**A screen of crystals with the wurtzite structure for a chosen minimum optical phonon frequency**

The goal is a minimum optical phonon frequency of 49.7 cm⁻¹, within 8.0 cm⁻¹, among 9 crystals with the wurtzite structure. Each candidate is calculated in turn, using PW91 in SIESTA. Known values of the mean nearest-neighbour distance, taken from earlier calculations, are given for all candidates in the table.

```
candidate  mean nearest-neighbour distance (Å)
GaN                                       1.97
AlN                                       1.91
SiC                                       1.90
ZnSe                                      2.48
ZnS                                       2.35
InSb                                      2.88
ZnTe                                      2.66
AlSb                                      2.70
CdSe                                      2.67
```

Earlier results for crystals with the wurtzite structure show that those with a larger mean nearest-neighbour distance mostly have a lower minimum optical phonon frequency. This guides the choice of candidates.

A first run on SiC yields 262.7 cm⁻¹. With the result too high, we turn to InSb, which has a larger mean nearest-neighbour distance (2.88 Å). Result: 30.0 cm⁻¹. A linear estimate based on the last two results gives a mean nearest-neighbour distance of about 2.80 Å. Of the remaining crystals, AlSb is closest at 2.70 Å, and its result is 48.1 cm⁻¹. The search is therefore over: this crystal meets 49.7 cm⁻¹.